# Finding the biaxial strain in the (11-20) plane at which CdS (NiAs type) reaches a wanted volume per atom

This search targets a volume per atom of 21.38 Å³ (within 0.03 Å³) for CdS (NiAs type), varying the biaxial strain in the (11-20) plane. All runs use PET-OMat-S in UPET. Runs can be performed at 0, +1, +2 and +3 %, but not at any intermediate setting.

Starting at 0 %, we obtain 21.18 Å³. Given that stretching a crystal usually gives it more volume, we step from a result that is too low to +1 %. There we find 21.37 Å³. That result meets the target of 21.38 Å³ within the tolerance, and we stop after two runs.